Finding the share of Zn replaced by Mg that gives ZnO (zinc blende) a chosen bulk modulus

Runs with PBE in GPAW 26.7.0 are used to find the share of Zn replaced by Mg that brings the bulk modulus of ZnO (zinc blende) to 124.48 GPa, within 0.50 GPa. Calculations are available only at 0, 25, 50, 75 and 100 %.

A first run at 0 % yields 126.80 GPa.

At the first setting, which lies at one end of those available, the value is too high. It follows that the next candidate is 25 %. This run gives 124.45 GPa. This meets the target: at 25 % the value is 124.45 GPa, found after two runs.